### The lattice parameter b of ZrHfN2 (C2/m) and the share of N replaced by C needed to hit the target

I wanted to find the share of N replaced by C at which ZrHfN2 (C2/m) has a lattice parameter b of 3.2152 Å (tolerance 0.0010 Å), so I ran VASP with r2SCAN at several settings. Of all the settings, only 0, 6.25, 12.5 and 25 % are open to me for runs.

My first run, at 0 %, gave 3.2100 Å.

The value from my first run was too low, and that run had used the last setting available in that direction. That left one side only, so I tried 6.25 % and got 3.2157 Å. This meets the target of 3.2152 Å within the tolerance, and I ended the search after two runs.